Searching among crystals that contain yttrium for a given band gap

One of 11 crystals that contain yttrium is wanted whose band gap is 4.208 eV within 0.200 eV. The band gap comes from PBEsol runs in Quantum ESPRESSO, one crystal per run.

Table: mean nearest-neighbour distance of each candidate, from earlier calculations.

```
candidate          mean nearest-neighbour distance (Å)
YInMoGeS8 (I-4m2)                                2.292
YGa2InN4 (I-4)                                   2.022
YScO3 (R3c)                                      2.090
Y2GeS4 (I-4m2)                                   2.689
YRh (CsCl type)                                  2.931
Y2MgGeS6 (P-6m2)                                 2.488
Y2ScInN4 (R-3m)                                  2.338
CaYMg4 (P-6m2)                                   3.169
Y2In (P6_3/mmc)                                  3.158
Y2Si2O7 (P2_1/m)                                 1.730
Y3PbC (Pm-3m)                                    2.628
```

In earlier results for crystals that contain yttrium, mean nearest-neighbour distances and band gaps mostly move in opposite directions: a larger mean nearest-neighbour distance, a smaller band gap. The selection follows this trend.

First run: Y3PbC, giving 0.000 eV. Below the target. Next is Y2Si2O7, whose mean nearest-neighbour distance is smaller at 1.730 Å, with a result of 5.225 eV. Linear estimate: mean nearest-neighbour distance ≈ 1.905 Å. Closest remaining candidate: YGa2InN4, at 2.022 Å. Result: 1.321 eV. The search for the target of 4.208 eV ends without a result. Based on the results and the guiding rule, the mean nearest-neighbour distance should be between 1.730 Å and 2.022 Å. None of the untried candidates has a value there. The best result was 5.225 eV, for Y2Si2O7.